**Searching crystals of space group R3m for a wanted minimum direct gap**

The task is to find a crystal among 10 crystals of space group R3m whose minimum direct gap is 0.9 eV. A deviation of 0.1 eV is allowed. We calculate one candidate after another with revPBE in FLEUR. Structure relaxation was done separately, with PBEsol. The mean atomic mass is already known for each candidate. The table lists it.

| candidate | mean atomic mass (u) |
|---|---|
| ScInN2 | 46.95 |
| Al2SbP | 51.67 |
| GaInCdO4 | 51.56 |
| YScN2 | 40.47 |
| GeSnCO | 54.84 |
| ZnCdSe2 | 83.93 |
| YSc2Al2N5 | 30.28 |
| SnSeS | 76.58 |
| BaTiO3 | 46.64 |
| GeSnSeS | 75.59 |

For crystals of space group R3m, earlier results link two properties. A higher mean atomic mass mostly comes with a smaller minimum direct gap. We pick candidates with this in mind. We start with BaTiO3. The result is 2.7 eV. This is too high. So we pick a crystal with a higher mean atomic mass: ZnCdSe2, with 83.93 u. It gives 0.9 eV. This crystal meets the tolerance. The search ends after two runs.